## Which share of As replaced by Sb gives InAs (zinc blende) the volume per atom we want?

At which share of As replaced by Sb does the volume per atom of InAs (zinc blende) reach 29.7 Å³, within 0.3 Å³? I answer this with PET-OMAD-S calculations in UPET 0.3.1. I can only run the calculations at 0, 25, 50, 75 and 100 %, so the answer must be picked from these settings.

Starting at 50 %, I obtain 31.4 Å³. Too high, but from one point I do not know which way to move. A second run at 100 % gives 34.6 Å³.

According to a linear estimate from the last two runs, about 23 % should hit the target. The nearest available choice is 25 %. It yields 29.8 Å³. That is within the tolerance, which ends the search.